# Screening crystals of space group C2/m by density

We searched 11 crystals of space group C2/m for one with a density of 4.5 g/cm³, within 0.1 g/cm³, computing the density of each candidate in turn with rigid-ion Morse in LAMMPS 22 Jul 2025. Below, each candidate is shown with its known mean atomic mass.

```
candidate    mean atomic mass (u)
Al4SiO8                     20.31
Al4SnO8                     27.28
TiSiSn2O8                   36.78
SiGeO4                      27.45
Al4GeO8                     23.73
Gd2O3                       72.50
MgZn4O5                     36.58
Li2MgGeO4                   21.85
Mg2GeSn2O8                  37.43
ZrO2                        41.07
Mg5ZnSi2O10                 22.39
```

For crystals of space group C2/m, earlier results show a higher density mostly where the mean atomic mass is higher, so this trend guides the search.

For Gd2O3, the first candidate, the density is 8.1 g/cm³.

The result exceeds the target, so the next choice was MgZn4O5, with its lower mean atomic mass of 36.58 u. It gives 6.6 g/cm³.

Too high, so a lower mean atomic mass was needed next. Al4SiO8, with a mean atomic mass of 20.31 u, yields 3.7 g/cm³.

A linear estimate from the last two results points to a mean atomic mass of about 24.80 u. Among those left, Al4GeO8 (23.73 u) is closest, with a result of 4.1 g/cm³.

Joining the last two results by a straight line suggests a mean atomic mass of roughly 27.15 u. The closest remaining candidate is Al4SnO8, at 27.28 u, which yields 4.4 g/cm³.

With this the target of 4.5 g/cm³ is met within the tolerance, and this crystal is the answer.